## Share of P replaced by Sb as a control parameter for the maximum gap near the Fermi level of Zn2PN3 (Cmc2_1)

The question addressed here is at which share of P replaced by Sb the maximum gap near the Fermi level of Zn2PN3 (Cmc2_1) reaches 2.861 eV, within 0.040 eV. It is answered by MVS calculations in VASP. The crystal structures used here had previously been relaxed with HSE06. Only the settings 0, 8.33, 12.5 and 25 % are accessible to the calculations.

The initial run is made at 8.33 % and yields 2.996 eV. The value exceeds the target. Since one run does not indicate the direction of change, a second calculation is made at 12.5 %. It gives 2.879 eV. Since this is within the tolerance, the search terminates here, having required two runs.